This section searches for the biaxial strain in the (0001) plane that gives In4SeSO4 (P-6m2) a strain normal to the plane of -0.98 %, with a tolerance of 0.10 %. All runs use SevenNet-0, as implemented in SevenNet 0.13.0. Calculations are available only at -1, -0.5, +0.5 and +1 %.

The search begins at +0.5 %, with a result of -0.51 %. It is known that a crystal that is stretched in a plane usually gets thinner across it. With the value so far too high, the search moves to +1 %, which yields -1.00 %. The target value -0.98 % is reached within the tolerance, which ends the search.